For AsI3 (P-31m), the number of layers was sought at which the band gap equals 2.066 eV, within 0.010 eV. The answer was obtained from PBE+D3(BJ) calculations in Quantum ESPRESSO. Calculations are restricted to the settings 1, 2, 3 and 4 layers, and no others can be run.

A value of 1.982 eV was obtained from the first run, at 3 layers. Too low a value was obtained, and one run does not show which way to go. A second run at 2 layers gave 2.061 eV. This agrees with the target of 2.066 eV within the tolerance. In total, two runs were made.